For ZrTi2Pb3O9 (P4mm), we search for the strain along [110] under uniaxial stress that brings the minimum direct gap to 2.3 eV within 0.1 eV. Each run is a PBE calculation in CP2K 2026.2. We can run the calculation at 0, +1, +2 and +3 %, and at no other setting.

The first run, at 0 %, gives 2.8 eV.

Because the first run already sat at the end of the range and came out too high, every remaining setting lies on one side of it. We therefore continued with +2 % and obtained 2.5 eV.

From the last two runs, a linear estimate gives about +3.3 %. At +3 %, the nearest available setting, the result is 2.3 eV.

With 2.3 eV at +3 %, the target is met after three runs.